We search for the biaxial strain in the (001) plane that brings the density of states near the Fermi level of NiPdGe2 (Pmn2_1) to 0.38 states/eV per atom within 0.01 states/eV per atom, using r2SCAN in GPAW. The available runs cover -4.5, -3, -1.5 and 0 % and no settings in between.

The first run, at −1.5 %, gives 0.29 states/eV per atom.

The value falls short of the target. A single run gives no direction, so we try 0 % next and get 0.27 states/eV per atom.

That moves away from the target, so we switch to −3 % on the other side and get 0.33 states/eV per atom.

A linear estimate from the last two results points to roughly −5.5 %, so the next run goes to −4.5 %, the closest available setting, and returns 0.38 states/eV per atom.

That meets the target of 0.38 states/eV per atom within the tolerance, and the search stops.